Screening crystals that contain aluminium for a given formation energy

Using Quantum ESPRESSO 7.5 with PBE, we calculate the formation energy of 8 crystals that contain aluminium one at a time, until one reaches -1.683 eV/atom within 0.060 eV/atom. Before starting, it helps to recall the volume per atom of the candidates, known from earlier calculations:

| candidate | structure | volume per atom (Å³) |
|---|---|---|
| Ti2AlCu | P3m1 | 15.661 |
| Al2CuO4 | spinel | 9.739 |
| AlInAsP | R3m | 24.931 |
| Al2GaIn2N5 | R3m | 12.957 |
| Al4SbAs2P | Cm | 24.345 |
| Al4AuPd | R-3m | 18.046 |
| Sc3AlN4 | Cmmm | 10.788 |
| MgAl10In | C2/m | 17.805 |

To choose among the candidates, we use a trend seen in earlier results for crystals that contain aluminium: those with a larger volume per atom mostly show a higher formation energy.

The first candidate is MgAl10In, and its formation energy comes out as 0.043 eV/atom. That lies above the target, so we look for a smaller volume per atom. The choice is Al2CuO4, whose volume per atom is 9.739 Å³, and the result is -2.224 eV/atom. The last two results give a linear estimate. The target should lie at a volume per atom of about 11.664 Å³. Among those left, Sc3AlN4 is closest at 10.788 Å³. It yields -1.675 eV/atom. Since this falls within the tolerance, this crystal is the answer, found after three runs.